I ask at which pressure the volume per atom of Al2In2Sb3As (Imm2) reaches 25.49 Å³, within 0.06 Å³, and answer it with PBE calculations in the unnamed code. The available settings are limited to 0, 0.5, 1 and 2 GPa. No other settings can be run.

At 0 GPa the result is 25.64 Å³.

With the value too high at this point, I use the fact that pressure lowers the volume per atom. Accordingly I run 0.5 GPa next, which gives 25.36 Å³.

Since the settings 0 GPa and 0.5 GPa are adjacent and bracket 25.49 Å³ without either coming within the tolerance, no setting satisfies the target. I take 0.5 GPa, with 25.36 Å³, as the closest result. Linear interpolation between the two suggests about 0.27 GPa.